## Finding the biaxial strain in the (100) plane that gives Ni8Si7Ge (Pm) the mean nearest-neighbour distance we want

Here we're looking for the biaxial strain in the (100) plane that gives Ni8Si7Ge (Pm) a mean nearest-neighbour distance of 2.2736 Å, within 0.0010 Å. The calculations are done with PBEsol in VASP. Keep in mind that the choices are -2, -1, 0, +1 and +2 %. We can't do a run at any other setting.

The first run, at -1 %, gives 2.2661 Å.
So far the result is too low. The physics helps here: stretching a crystal usually moves its atoms apart. Following that, we pick 0 %, which comes out at 2.2734 Å.
This is close enough to 2.2736 Å, within the tolerance, so the search is done after two runs.